### Which of the crystals with the spinel structure has the wanted elastic constant C12

The question was which of 14 crystals with the spinel structure had an elastic constant C12 of 131.6 GPa, within 5.0 GPa. We calculated the elastic constant C12 one candidate at a time, with SevenNet-l3i5 in SevenNet.

The formation energy of every candidate was already known from earlier calculations. Here they are.

| candidate | formation energy (eV/atom) |
|---|---|
| ZnIn2O4 | −1.520 |
| Cr2CdS4 | −0.720 |
| Mn2NiSe4 | −0.387 |
| Mg2PbO4 | −1.894 |
| ZnGa2O4 | −1.777 |
| Mn2CdS4 | −0.569 |
| Cu2SnO4 | −0.827 |
| ZnAl2O4 | −2.633 |
| MgAl2Se4 | −0.953 |
| Sc2ZnO4 | −2.910 |
| Al2CuSe4 | −0.648 |
| MgAl2O4 | −2.983 |
| Mn2NiTe4 | −0.165 |
| Ti2FeS4 | −1.060 |

The choice followed earlier results for crystals with the spinel structure. In these, the elastic constant C12 was mostly lower where the formation energy was higher.

First came Mn2CdS4. Its elastic constant C12 was 62.0 GPa.

That was too low. So a crystal with a lower formation energy came next: Mg2PbO4, with −1.894 eV/atom. It gave 92.2 GPa.

The value fell short, so we moved to a lower formation energy. ZnAl2O4, at −2.633 eV/atom, gave 152.1 GPa.

The search ended without a match. The results so far and the search rule put the wanted formation energy between −2.633 eV/atom and −1.894 eV/atom. No untried candidate lay in that range. The closest result was that of ZnAl2O4, at 152.1 GPa.